The question for this entry: which of 10 crystals of two elements has a phonon-limited resistivity at 300 K of 28.4 μΩ cm, within 1.0 μΩ cm? We calculate the phonon-limited resistivity at 300 K with PBEsol in the unnamed code, one candidate at a time.

For each candidate, the Fermi velocity is known from earlier calculations and is given in the following table.

<table>
<tr><th>candidate</th><th>structure</th><th>mean Fermi velocity (×10⁵ m/s)</th></tr>
<tr><td>YSe</td><td>rock salt</td><td>8.503</td></tr>
<tr><td>AuSn2</td><td>R-3m</td><td>9.621</td></tr>
<tr><td>Nb3Ag</td><td>Cmmm</td><td>4.492</td></tr>
<tr><td>CaSi2</td><td>R-3m</td><td>4.099</td></tr>
<tr><td>Al2Pt</td><td>CdI2 type</td><td>7.106</td></tr>
<tr><td>Au3Pd</td><td>Pmm2</td><td>8.808</td></tr>
<tr><td>Cu3Pt</td><td>Pmmm</td><td>6.651</td></tr>
<tr><td>NiMo3</td><td>Cu3Au type</td><td>5.391</td></tr>
<tr><td>CuIr</td><td>WC type</td><td>2.999</td></tr>
<tr><td>V2Al</td><td>I4/mmm</td><td>2.822</td></tr>
</table>

To pick candidates we lean on earlier results for crystals of two elements: those with a higher Fermi velocity mostly have a lower phonon-limited resistivity at 300 K. First up is CuIr, with a result of 20.0 μΩ cm. To bring the value up we choose a lower Fermi velocity: V2Al has 2.822 ×10⁵ m/s and gives 27.8 μΩ cm. That meets the target of 28.4 μΩ cm within the tolerance, and the search stops here.